# Search over biaxial strain in its plane for the minimum direct gap of SnPbO2 (single layer)

Goal: find the biaxial strain in its plane at which the minimum direct gap of SnPbO2 (single layer) reaches 2.492 eV, within 0.020 eV. Calculated with PBE in GPAW 26.7.0. We can compute at 0, +0.8, +1.6 and +3.2 % and at no other settings.

First calculation at 0 % gives 2.566 eV. Too high at the first run, which sat at the edge of the settings. So we can only go one way. The next run uses +0.8 %. Result: 2.479 eV. This meets the target of 2.492 eV. Done after two runs.